We search among 12 crystals with the half-Heusler structure that contain antimony for a crystal with a linear thermal expansion coefficient at 300 K of 9.63 ×10⁻⁶/K, within 0.30 ×10⁻⁶/K. We calculate the linear thermal expansion coefficient at 300 K for one candidate at a time with PBEsol in VASP. The table below gives the shear modulus of every candidate from earlier calculations.

```
candidate  shear modulus (GPa)
InNiSb                   37.54
ScPtSb                   59.12
TiRhSb                   60.79
TaRuSb                   75.54
MgCuSb                   40.47
ZrRuSb                   49.69
YPtSb                    53.15
TiCoSb                   81.81
NbRuSb                   71.03
NbCoSb                   66.33
TiIrSb                   67.95
TiNiSb                   64.10
```

The choice of candidates follows a trend seen in earlier results for crystals with the half-Heusler structure that contain antimony. In these, a higher shear modulus usually comes with a smaller linear thermal expansion coefficient at 300 K.

1. The search begins with TaRuSb, which yields 5.66 ×10⁻⁶/K.
2. Since the result is too low, the next candidate has a lower shear modulus. ScPtSb (59.12 GPa) gives 8.60 ×10⁻⁶/K.
3. A linear estimate from the last two results places the target near a shear modulus of 53.37 GPa. The nearest remaining candidate, YPtSb with 53.15 GPa, yields 9.51 ×10⁻⁶/K.

The value matches the target of 9.63 ×10⁻⁶/K within the tolerance, so this crystal ends the search after three runs.